This search goes through 11 films with (010) faces that contain oxygen to find one with an ionisation energy of 6.95 eV, within 0.08 eV. The ionisation energy is calculated with PBE in Quantum ESPRESSO, one candidate at a time.

Since the band gap of each candidate was calculated earlier, we can list it right away:

\begin{tabular}{lrrr}
\hline
candidate & crystal structure & film & band gap (eV) \\
\hline
MgZn2CdO4(010) & Cm & 5.1 Å & 1.498 \\
ZnWO4(010) & P2/c & 11.6 Å & 3.034 \\
NbBiO4(010) & P2/c & 5.7 Å & 2.921 \\
ZrHf3O8(010) & Immm & 10.3 Å & 2.639 \\
LiNO2(010) & Imm2 & 12.9 Å & 1.873 \\
TiO2(010) & Pbca & 4.6 Å & 3.355 \\
LuTaO4(010) & Pc & 5.1 Å & 3.917 \\
TeO2(010) & P2\_12\_12\_1 & 10.2 Å & 2.874 \\
TaGaO4(010) & Pmc2\_1 & 5.0 Å & 3.380 \\
MgZn4CdO6(010) & Cm & 15.1 Å & 1.167 \\
Au2O3(010) & Fdd2 & 13.0 Å & 0.226 \\
\hline
\end{tabular}

What do earlier results for films with (010) faces that contain oxygen tell us? Mostly, a larger band gap goes together with a higher ionisation energy, and we will let this guide the choice. To start, we calculate MgZn2CdO4(010) and obtain 5.77 eV. Because the result is too low, we choose TiO2(010), whose band gap of 3.355 eV is larger. Its result is 8.08 eV. A straight line through the last two results puts the target at a band gap of about 2.447 eV. Among the crystals left, ZrHf3O8(010) comes nearest (2.639 eV), and it gives 6.94 eV. This is the crystal we were looking for, so the search is finished.